**Solving for the pressure at which WMo6C7 (P-6m2) reaches a target density**

The pressure is varied for WMo6C7 (P-6m2). The aim is a density of 9.897 g/cm³, with a tolerance of 0.008 g/cm³. MACE computes each run with MACE-MPA-0. Only the following settings can be computed: 0, 2, 4 and 6 GPa.

First run: at 0 GPa, the value is 9.742 g/cm³. The value so far is too low. We know that pressure raises the density. The next setting is therefore 4 GPa. It gives 9.844 g/cm³. The linear estimate from the last two runs is about 6.1 GPa. We run the nearest setting, 6 GPa. The result is 9.894 g/cm³. This is within tolerance. The answer is 6 GPa, where the value is 9.894 g/cm³. The search used three runs.